## Search over biaxial strain in its plane for a chosen film height of LaZrBr2 (single layer)

At which biaxial strain in its plane does the film height of LaZrBr2 (single layer) come to 6.565 Å, within 0.008 Å? Calculations with PET-OMat-S in UPET answer this. At present, the runs are limited to 0, +1.2, +2.4 and +3.6 %.

The search opens with a run at 0 %, which gives 6.662 Å. Starting from an end of the range produced a value that was too high, so all remaining candidates lie on one side. Next in line is +1.2 %, with a result of 6.611 Å. A straight line through the last two runs reaches the target at about +2.3 %. The nearest available setting is +2.4 %, which gives 6.562 Å. With the target of 6.565 Å met within the tolerance, the search ends.

For reference, the runs described above appear in the following table in the sequence in which they were performed.

| strain (%) | height (Å) |
|---|---|
| 0 | 6.662 |
| 1.2 | 6.611 |
| 2.4 | 6.562 |